### Searching over pressure for a target maximum atomic spin moment in MnNi2Ge (Heusler)

Using PBEsol in FLEUR, I searched for the pressure that brings the maximum atomic spin moment of MnNi2Ge (Heusler) to 3.318 μB, within 0.006 μB. The geometries were relaxed with PBE in a separate step before I ran these calculations. The available settings are 0, 2.5, 5, 7.5 and 10 GPa. No runs are possible between or beyond these values.

The first run, at 0 GPa, gave 3.363 μB.

My first run used a setting at one end of the available range, and its value was already too high. That left only the settings on one side, so I ran 5 GPa next, which gave 3.301 μB.

Following a straight line through the last two runs leads to about 3.6 GPa. The nearest available setting, 2.5 GPa, gave 3.331 μB.

This search ended without a match. 2.5 GPa and 5 GPa are next to each other among the available settings, and their results enclose 3.318 μB, yet both fall outside the tolerance. I record 2.5 GPa as the closest, with 3.331 μB. Interpolating linearly between them puts the target at about 3.6 GPa.